At which strain along [0001] under uniaxial stress does the density of MgZnO2 (R-3m) come to 5.47 g/cm³, within 0.01 g/cm³? Calculations with rigid-ion Morse in LAMMPS answer this. Runs are available only at the following settings: -2, -1, 0, +1 and +2 %.

A first run at +1 % yields 5.41 g/cm³.

So far the result is too low. It is known that stretching a crystal usually lowers its density, which points the search toward -1 %. That run gives 5.47 g/cm³.

That falls within the tolerance, which completes the search in two runs.